Using MACE with MACE-MPA-0+D3(BJ), formation energy is calculated candidate by candidate to find which of 12 crystals that contain silicon reaches -2.9622 eV/atom within 0.1000 eV/atom.

From earlier calculations, the mean nearest-neighbour distance of every candidate is already known and is given in the following table.

| candidate | mean nearest-neighbour distance (Å) |
|---|---|
| HfSiC2 (P6_3mc) | 1.973 |
| ZrHf2SiO8 (I-4m2) | 1.851 |
| MgSiO3 (R-3) | 1.817 |
| SiGe3S8 (I-42m) | 2.205 |
| SnSiO4 (I4_1/amd) | 1.715 |
| TiSi3O8 (P-3m1) | 1.651 |
| HfSiO4 (F-43m) | 1.680 |
| SiSn3C4 (P-43m) | 2.019 |
| SiGeO4 (P312) | 1.654 |
| SiSn4Se10 (P-3m1) | 2.672 |
| HfSiGe2O8 (Cmmm) | 1.865 |
| SiSn3O8 (Pmmm) | 1.957 |

Within crystals that contain silicon, previous results link a larger mean nearest-neighbour distance mostly to a higher formation energy. The next candidate is chosen with this in mind.

The calculation for HfSiC2 comes first and returns 0.0605 eV/atom. A smaller mean nearest-neighbour distance is needed, and SiGeO4 (1.654 Å) is calculated next, returning -2.3653 eV/atom. Since the value is too high, TiSi3O8 is tried next, having a smaller mean nearest-neighbour distance of 1.651 Å. It yields -2.9405 eV/atom. Matching the target of -2.9622 eV/atom, this crystal is the one sought, found after three runs.